The aim is to find, among 13 crystals of space group Cm, a crystal whose longitudinal speed of sound is 4.443 km/s within 0.100 km/s. Each candidate is calculated in turn with PET-MAD-S 1.6 in UPET.

The mean atomic mass of each candidate is already known and is listed below.

| candidate | mean atomic mass (u) |
|---|---|
| Ga2In2SbAsP2 | 78.5 |
| ZnCd5TeSe5 | 95.8 |
| Ge9C | 66.6 |
| GaIn3Sb2As2 | 100.9 |
| Ge3TeSeS | 76.1 |
| SiGe | 50.4 |
| Sr2Pb2Bi2AsCl3 | 118.9 |
| ScGa2N3 | 37.7 |
| Zn5Te4Se | 91.6 |
| Cs2LiGaHF5 | 43.8 |
| Mg4TeS3 | 40.1 |
| Mg2ZnCdTe4 | 92.1 |
| Sc3GaIn2N6 | 43.2 |

For crystals of space group Cm, earlier results link the mean atomic mass to the longitudinal speed of sound. Those with a higher mean atomic mass mostly have a lower longitudinal speed of sound. The search makes use of this trend.

The search starts with GaIn3Sb2As2, which gives 3.849 km/s. Since the value is too low, Zn5Te4Se is taken next for its lower mean atomic mass of 91.6 u. The result is 3.853 km/s. This result is too low, so the next candidate should have a lower mean atomic mass. It is Ga2In2SbAsP2, with a mean atomic mass of 78.5 u, and gives 4.512 km/s. This value is within the tolerance. The search ends with this crystal, after three runs.